Here the search is over 11 films with (11-20) faces for an ionisation energy of 3.80 eV, allowing 0.10 eV. The calculations are done one at a time with HSE06@PBE in GPAW 26.7.0. For the structures themselves, a relaxation with PBE was done first, and these calculations start from it.

Earlier calculations give the band gap for every candidate, listed below.

<table>
<tr><th>candidate</th><th>crystal structure</th><th>film</th><th>band gap (eV)</th></tr>
<tr><td>InP(11-20)</td><td>wurtzite</td><td>4.2 Å</td><td>2.7</td></tr>
<tr><td>LiGaS2(11-20)</td><td>R3m</td><td>7.2 Å</td><td>4.0</td></tr>
<tr><td>Mg2PCl(11-20)</td><td>P3m1</td><td>9.9 Å</td><td>2.3</td></tr>
<tr><td>Ga2AsP(11-20)</td><td>R3m</td><td>6.0 Å</td><td>1.0</td></tr>
<tr><td>BaSrO2(11-20)</td><td>R-3m</td><td>3.8 Å</td><td>3.2</td></tr>
<tr><td>K2PdC2(11-20)</td><td>P-3m1</td><td>7.8 Å</td><td>1.9</td></tr>
<tr><td>KBiS2(11-20)</td><td>R-3m</td><td>8.3 Å</td><td>2.7</td></tr>
<tr><td>Cd2SeS(11-20)</td><td>P3m1</td><td>6.4 Å</td><td>2.6</td></tr>
<tr><td>YBiO3(11-20)</td><td>P3m1</td><td>3.8 Å</td><td>4.7</td></tr>
<tr><td>CsSbF6(11-20)</td><td>R-3</td><td>8.2 Å</td><td>7.6</td></tr>
<tr><td>MgBeO2(11-20)</td><td>P3m1</td><td>9.1 Å</td><td>5.1</td></tr>
</table>

Among films with (11-20) faces, the earlier results show a trend: a larger band gap mostly comes with a higher ionisation energy. This tells us where to look.

I started with CsSbF6(11-20), whose ionisation energy comes out as 11.40 eV. Too high, so the next choice is K2PdC2(11-20), whose band gap is smaller at 1.9 eV. The result is 3.86 eV. That is within tolerance, so this crystal is the answer to the search.